The question addressed here is at which biaxial strain in the (001) plane the density of TaNbO5 (Pm) comes to 6.28 g/cm³, allowing a deviation of 0.02 g/cm³. Calculations with PBEsol, run in VASP, are used to answer it. Because runs are possible only at -2, -1, 0, +1 and +2 %, any setting outside this list lies beyond what the data set can address.

Starting at 0 %, the value obtained is 6.10 g/cm³. The value so far was too low, and since stretching a crystal usually lowers its density, the search moved to −1 %, which gave 6.18 g/cm³. A linear estimate from the last two runs places the target near −2.3 %, so the next run is made at the nearest available setting, −2 %. It yields 6.27 g/cm³. As this lies within the tolerance of the target, the search ended at this point.